To determine which of 16 crystals of three elements has a shear modulus of 42 GPa (tolerance 5 GPa), successive PBEsol calculations were performed in the unnamed plane-wave code, one candidate at a time.

Values of volume per atom for each candidate, taken from earlier calculations, are listed below.

\begin{tabular}{lrr}
\hline
candidate & structure & volume per atom (Å³) \\
\hline
HfZn2Al & P4/mmm & 15.863 \\
RbClO3 & R3m & 17.560 \\
Al3InN4 & P-43m & 11.582 \\
Sc3InN4 & Pm-3m & 11.531 \\
Lu2BiN & P4/nmm & 21.207 \\
Li7BiO6 & R3 & 9.818 \\
SiCN2 & Pmn2\_1 & 8.929 \\
Sc3AlN4 & P-43m & 13.213 \\
YAlO3 & R32 & 11.314 \\
Sc3CoCu2 & P-3m1 & 15.816 \\
TiVC & R3m & 11.713 \\
BaZrS3 & Pnma & 23.534 \\
TiIr2Mo5 & P-4m2 & 15.051 \\
ZrIn2F6 & C2/m & 19.081 \\
FePI & Pmn2\_1 & 17.360 \\
AgPdSn2 & P-3m1 & 20.997 \\
\hline
\end{tabular}

Earlier data for crystals of three elements suggest that the volume per atom and the shear modulus vary in opposite directions: where the volume per atom is larger, the shear modulus is mostly lower. The choice of candidates followed this pattern.

1. For the first candidate, Sc3InN4, the calculation gave 140 GPa.
2. Since the value was too high, AgPdSn2 was calculated next, its volume per atom of 20.997 Å³ being larger. The result was 24 GPa.
3. A linear estimate based on the two latest results puts the target near a volume per atom of 19.528 Å³. The nearest remaining candidate is ZrIn2F6, with 19.081 Å³, which yielded 7 GPa.
4. The result for ZrIn2F6 moved away from the target, contrary to the rule of thumb, which indicates that the volume per atom is not the only factor. The search was nevertheless continued. Since the value was too low, Sc3CoCu2 was calculated next, its volume per atom of 15.816 Å³ being smaller. The result was 44 GPa.

This crystal thus satisfies the target of 42 GPa and concludes the search.